Among 10 crystals of three elements, we looked for a crystal whose effective hole mass came to 0.604 mₑ, to within 0.050 mₑ, running PBE+D3 in Quantum ESPRESSO for one candidate at a time. We did not relax the structures in these runs. That had been done beforehand with PBE+D3(BJ).

Here is the band gap for each candidate, as known from earlier calculations.

| candidate | structure | band gap (eV) |
|---|---|---|
| GaInSe2 | P6_3mc | 0.39 |
| Al4Se3S | P3m1 | 1.23 |
| GaInSe2 | R3m | 0.33 |
| Mg2IBr3 | P3m1 | 3.03 |
| MgZnCl4 | P2/m | 4.36 |
| B2PN | Cmm2 | 0.60 |
| Sb4Se3S3 | Pmn2_1 | 0.92 |
| ZnSiN2 | R3m | 0.74 |
| GaInS2 | P6_3mc | 0.99 |
| In2SeS | P-3m1 | 0.58 |

Earlier work on crystals of three elements had shown that a larger band gap mostly meant a larger effective hole mass, so we chose accordingly. The search began with Sb4Se3S3, at 1.363 mₑ. The value was too high. Next came GaInSe2 (P6_3mc), a crystal with a smaller band gap (0.39 eV), and it gave 0.139 mₑ. To bring the value up, the next pick had a larger band gap. It was ZnSiN2, whose band gap was 0.74 eV, and the result was 0.591 mₑ. That result met the target, and we were done after three runs.